This section determines, by G0W0@PBE calculations in VASP, the strain along [0001] under uniaxial stress that brings the minimum direct gap of ZnBeS2 (P3m1) to 4.25 eV within 0.02 eV. The atomic positions and cell shapes come from an earlier relaxation with PBEsol. Calculations are available only at the following settings: 0, +1, +2 and +3 %.

Run 1: at 0 %, result 4.61 eV. With +1 %, the next run gives 4.50 eV. This setting was chosen because the first run, made at the outermost available setting, gave a value above the target, which leaves settings on one side only.

Assuming a straight line through the last two results, the target lies near +3.3 %. The run is made at the closest available setting, +3 %, and gives 4.24 eV. The result lies within the tolerance, so the search ends here.